This entry searches for the biaxial strain in the (110) plane at which GaN (zinc blende) has a volume per atom of 11.732 Å³, within 0.030 Å³. All runs use PET-OMAD-S in UPET. Runs are available only at 0, +1, +2 and +3 %.

At +1 %, the first run gives 11.546 Å³. So far the value is too low. The search moves to +2 % because stretching a crystal usually gives it more volume. Result: 11.716 Å³. This meets the target of 11.732 Å³. No further runs.